A crystal with a set density among crystals of three elements

Which of 12 crystals of three elements has a density of 5.6 g/cm³, within 0.2 g/cm³? The density is calculated with PET-MAD-S 1.6 in UPET 0.3.1, one candidate at a time. For guidance, the mean atomic mass of each candidate is given here.

| candidate | mean atomic mass (u) |
|---|---|
| Si3Pb3N8 (Pm) | 58.42 |
| Si3GeO8 (Cmmm) | 23.74 |
| VCoSi (Pnma) | 45.99 |
| YScF6 (P-3m1) | 30.98 |
| Y3AlN4 (Cmmm) | 43.72 |
| LaScF6 (P2/m) | 37.23 |
| BiCl2F (P4/mmm) | 74.72 |
| VCu3O4 (I-42m) | 38.20 |
| Ga3Ir4Si (Im-3m) | 125.77 |
| Na6ZnSn2 (C2/m) | 48.97 |
| SrCO3 (R-3c) | 29.53 |
| Hg2AsF (R3m) | 123.78 |

Among crystals of three elements, earlier results link a higher mean atomic mass to a higher density in most cases. The search uses this.

The search starts with Si3Pb3N8, which gives 7.0 g/cm³. A lower mean atomic mass should lower the result, so Y3AlN4 (43.72 u) follows and gives 5.5 g/cm³. The search ends here. This crystal meets the target of 5.6 g/cm³.